Among 11 crystals of space group Cm, one with an effective electron mass of 0.542 mₑ within 0.020 mₑ is searched for. Each candidate is calculated in turn with mBJ using VASP. The crystal structures were relaxed with PBEsol before these calculations. Earlier calculations give the following values of minimum direct gap for the candidates.

| candidate | minimum direct gap (eV) |
|---|---|
| YSc3InN5 | 2.10 |
| BaZr2PbO6 | 4.59 |
| ScGa3O6 | 4.95 |
| MgZnO2 | 3.80 |
| Sc2GaInO6 | 5.40 |
| ScIn5N6 | 1.52 |
| Sc2SiGeO7 | 5.97 |
| Al7GaN8 | 4.96 |
| Sc5AlGaN7 | 2.03 |
| Zn4TeS3 | 2.27 |
| Mg3In2GeO8 | 3.91 |

Earlier results for crystals of space group Cm show that those with a larger minimum direct gap mostly have a larger effective electron mass. This is used to guide the choice of candidates.

For YSc3InN5, the first candidate, the effective electron mass comes out as 0.474 mₑ. Since the value is too low, Zn4TeS3 is calculated next for its larger minimum direct gap of 2.27 eV. The result is 0.273 mₑ. Contrary to the rule of thumb, Zn4TeS3 lies further from the target, which shows that the minimum direct gap alone does not decide. The search goes on. Since the value is too low, MgZnO2 is calculated next for its larger minimum direct gap of 3.80 eV. The result is 0.402 mₑ. The linear estimate based on the last two results is a minimum direct gap of 5.46 eV. Sc2GaInO6, with 5.40 eV, is the closest candidate left, and 0.542 mₑ is obtained. With four runs made in total, this crystal is identified as the one sought.